Which of 13 crystals that contain germanium reaches a minimum direct gap of 2.325 eV, within 0.100 eV? We answer this with MS2 in VASP, calculating one candidate at a time. The crystal structures come from an earlier relaxation with PBE. Each candidate comes with a known mean atomic mass, listed below.

```
candidate   structure  mean atomic mass (u)
GeO2         P4_32_12                 34.88
Ge5Te2SeS2       I4mm                 76.14
Ge2CSO             Cc                 41.07
Si2GeN4        P2_1/m                 26.40
SiGe3O8          Immm                 31.16
ZrGeO4           Cmmm                 37.98
ZrHfGe2O8          P2                 45.25
GeSnO4         Pmn2_1                 42.56
Si5GeN8            Pm                 23.22
CsNaGeAs2        Ima2                 75.67
ZrGeO3           Amm2                 42.37
TiGe2SnO6      P4/mmm                 40.78
TiGe3O8          C2/m                 32.81
```

Among crystals that contain germanium, a higher mean atomic mass mostly goes with a smaller minimum direct gap, according to earlier results. The search uses this to pick candidates.

TiGe2SnO6 comes first and gives a minimum direct gap of 1.897 eV.

Too low, so we choose TiGe3O8, whose mean atomic mass is lower at 32.81 u. Its result is 2.351 eV.

The result falls within the tolerance of the target, so this crystal is the one sought, found after two runs.